# Selecting among sheets that contain platinum by in-plane Young's modulus

The question is which of 8 sheets that contain platinum has an in-plane Young's modulus of 80 N/m, within 1 N/m. The in-plane Young's modulus is calculated with PBE in GPAW, for one candidate at a time.

For each candidate, the mean nearest-neighbour distance is already known from earlier calculations. The following table gives these values.

| candidate | mean nearest-neighbour distance (Å) |
|---|---|
| PtO2 | 2.05 |
| PtSnS4 | 2.44 |
| PtTe2 | 2.70 |
| PtSnSe4 | 2.57 |
| PtS2 | 2.40 |
| PtSe2 | 2.53 |
| PtSeS | 2.44 |
| PtSnTe4 | 2.75 |

The choice is guided by earlier results. For sheets that contain platinum, those with a larger mean nearest-neighbour distance mostly show a lower in-plane Young's modulus. PtSeS is the first candidate. Its in-plane Young's modulus is 71 N/m. This is too low. So the next candidate should have a smaller mean nearest-neighbour distance. It is PtS2, with a mean nearest-neighbour distance of 2.40 Å. It gives 80 N/m. That matches the target. No further crystal needs to be checked.